Among 11 films with (10-11) faces, one with a surface energy of 0.97 J/m², within 0.08 J/m², was searched for by calculating candidates one by one with PET-OMat-S in UPET. Below, the candidates are listed together with their mean nearest-neighbour distance, taken from earlier calculations.

\begin{tabular}{lrrr}
\hline
candidate & crystal structure & film & mean nearest-neighbour distance (Å) \\
\hline
CaSi2(10-11) & R-3m & 16.1 Å & 2.6162 \\
GeSb2Te4(10-11) & R-3m & 11.2 Å & 2.8920 \\
Ta6V7(10-11) & R-3m & 8.5 Å & 2.5814 \\
Sb3Te2(10-11) & R-3m & 10.9 Å & 2.9786 \\
ThAg2(10-11) & P6/mmm & 10.3 Å & 2.9329 \\
NbCo6Ge6(10-11) & P6/mmm & 7.5 Å & 2.4177 \\
NiTe2(10-11) & CdI2 type & 11.1 Å & 2.5441 \\
LiFe6Ge4(10-11) & R-3m & 8.4 Å & 2.4362 \\
CrB2(10-11) & P6/mmm & 7.7 Å & 1.8499 \\
SiC2(10-11) & P-3m1 & 11.9 Å & 1.6242 \\
NaHg2(10-11) & P6/mmm & 10.7 Å & 3.1180 \\
\hline
\end{tabular}

Guided by earlier results for films with (10-11) faces, candidates were chosen on the basis that a larger mean nearest-neighbour distance mostly goes with a lower surface energy among them. For NaHg2(10-11), the first candidate, the calculated surface energy is 0.24 J/m². With the value below the target, we turned to CaSi2(10-11), whose mean nearest-neighbour distance is smaller at 2.6162 Å, giving 0.90 J/m². No other candidates were needed, because this crystal meets the target of 0.97 J/m² within the tolerance.